**Volume per atom of Ga2Ge2O5 (P-3m1) as a function of pressure**

For Ga2Ge2O5 (P-3m1), the pressure is sought at which the volume per atom equals 11.683 Å³, within 0.010 Å³. Calculations with rev-vdW-DF2, carried out in VASP, provide the answer. Only the settings 0, 0.5, 1 and 1.5 GPa are accessible to calculation.

At 0 GPa, the starting point, the result is 11.889 Å³. The next run uses 1 GPa and gives 11.720 Å³. This setting was chosen because the value so far was too high, and pressure lowers the volume per atom. Since the last result approached the target without reaching it, the setting is moved further on, to 1.5 GPa, yielding 11.654 Å³. Although the target of 11.683 Å³ is enclosed by the results for 1 GPa and 1.5 GPa, two neighbouring settings, both miss the tolerance. The best available setting is therefore 1.5 GPa, with 11.654 Å³. By linear interpolation, the target would be reached at about 1.28 GPa.